The aim is to find which of 11 crystals that contain germanium has an elastic constant C12 of 28 GPa, within 4 GPa. The elastic constant C12 is calculated for one candidate at a time with r2SCAN in VASP.

From earlier calculations, the mean nearest-neighbour distance of each candidate is known. The values are given in the following table.

```
candidate,structure,mean nearest-neighbour distance (Å)
SiGe,rock salt,2.601
GeSnPb2,P-4m2,2.810
BaGe2PbO6,Fm-3m,2.102
SrGe2PbO6,Fm-3m,2.072
Li3Ge,Fm-3m,2.690
CsGeI3,cubic perovskite,3.210
SiGeSn2O8,I-4m2,1.754
NiGe2,fluorite,2.460
RuGe2,I4/mcm,2.548
CdGeAs2,I-42d,2.498
CaGe2PbO6,Fm-3m,2.055
```

Earlier results for crystals that contain germanium show that those with a larger mean nearest-neighbour distance mostly have a lower elastic constant C12. This was used to guide the choice.

For the first candidate, SrGe2PbO6, the result is 132 GPa. The result is too high, so a crystal with a larger mean nearest-neighbour distance is chosen next: GeSnPb2, with 2.810 Å. It gives 20 GPa. A straight line through the last two results puts the target at a mean nearest-neighbour distance of about 2.757 Å. Of the crystals left, Li3Ge comes nearest, at 2.690 Å, and gives 28 GPa. The search ends here, as this crystal fits the target. In total, three runs were made.